At which thickness of a film with (11-20) faces does the minimum direct gap of LiGaS2 (P3m1) reach 1.930 eV, within 0.090 eV? We answer this with PBEsol calculations in GPAW 26.7.0. The settings available for the runs are 3.8, 7.6, 11.4 and 15.2 Å, and no others.

First setting: 15.2 Å. Result: 1.348 eV.

The value from the first run, made at the extreme setting, is too low. With only one direction left, we take 7.6 Å next. The result is 1.987 eV. This is within the tolerance, so the search ends here.